# Finding the pressure that gives ScAuSn2O6 (Pmm2) a chosen density

The question here is at which pressure the density of ScAuSn2O6 (Pmm2) reaches 7.8 g/cm³, within 0.1 g/cm³. We answer it with PET-MAD-S 1.6 calculations in UPET. The list of possible settings is short: 0, 2.5, 5, 7.5 and 10 GPa. Nothing outside that list can be run.

A first run at 2.5 GPa gives 7.3 g/cm³. The result is too low. It helps to recall that pressure raises the density. Following that, we try 5 GPa, which gives 7.5 g/cm³. We keep going in the same direction, to 7.5 GPa, since the last step didn't reach the target. The result is 7.6 g/cm³. The linear estimate from the last two runs is about 12.5 GPa. We take 10 GPa, the nearest setting we have, which gives 7.8 g/cm³. That falls within the tolerance, so we are done.